Calculations with r2SCAN in GPAW are used to answer one question: at which pressure does KNa2CuO2 (I4mm) reach a mean nearest-neighbour distance of 2.1019 Å, within 0.0030 Å? Not every setting can be computed. The runs are limited to 0, 4, 8 and 12 GPa.

The search begins at 8 GPa, and this run gives 2.0702 Å. Here the result is too low. Since pressure usually brings the atoms closer together, we can tell where to look rather than guess. The next run uses 4 GPa, and it yields 2.1023 Å. The run at 4 GPa gives 2.1023 Å, which is close enough to 2.1019 Å. The search ends after two runs. The runs can also be interpolated. This gives about 4.05 GPa as the setting for exactly 2.1019 Å.